At which share of Se replaced by S does the density of GeSe2 (Ibam) come to 4.43 g/cm³, within 0.08 g/cm³? Calculations with PBE+D3(BJ) in GPAW 26.7.0 answer this. No values are stored for settings other than 0, 25, 75 and 100 %.

A first calculation at 25 % yields 4.20 g/cm³. The value is below the target. With only one run, the direction is not yet known, so 0 % is tried next and gives 4.58 g/cm³. The search ends without a match. Results for the neighbouring settings 0 % and 25 % enclose the target of 4.43 g/cm³, yet both fall outside the tolerance. Of the two, 0 % comes closest, at 4.58 g/cm³. Linear interpolation places the target at about 10 %.